# Candidate search for a given Young's modulus among crystals that contain titanium

14 crystals that contain titanium are candidates. Goal: Young's modulus 284 GPa within 10 GPa. The Young's modulus of each is computed in turn with PET-MAD-S 1.6 in UPET 0.3.1. Earlier calculations give the following values of formation energy for the candidates.

```
candidate           formation energy (eV/atom)
TiTaAl2 (Amm2)                          −0.369
TiIr2W (P4/mmm)                         −0.587
ZrTiCS (R3m)                            −1.457
ZrHfTiN3 (Imm2)                         −1.936
ZrTiN2 (P4/mmm)                         −1.909
Zr2HfTiN4 (Pmm2)                        −1.915
TiVSi2 (Pmmm)                           −0.410
Hf3TiAl2C2 (P-6m2)                      −0.786
Ti4AlInN2 (P-3m1)                       −1.272
Ti2VCN2 (Imm2)                          −1.475
ZrTiH2 (Pm)                             −0.405
ZrTiV2Si4 (Pmmm)                        −0.348
TiPdSi2 (P2_1/m)                        −0.463
TiTa3C3 (R3m)                           −0.795
```

Guide for the choice: in earlier results on crystals that contain titanium, those with a higher formation energy mostly had a lower Young's modulus.

Starting with TiPdSi2, the calculation gives 88 GPa. Below target. Ti2VCN2, whose formation energy is lower at −1.475 eV/atom, gives 385 GPa. By a linear estimate from the last two results, the target lies at about −1.131 eV/atom in formation energy. Next is Ti4AlInN2 (−1.272 eV/atom): 250 GPa. The last two results, joined by a straight line, place the target near a formation energy of −1.323 eV/atom. ZrTiCS, with −1.457 eV/atom, is closest of those left. Result: 267 GPa. The search ended without a match. The results so far and the search rule place the wanted formation energy between −1.475 eV/atom and −1.457 eV/atom. No untried candidate falls in that range. The closest result was for ZrTiCS, at 267 GPa.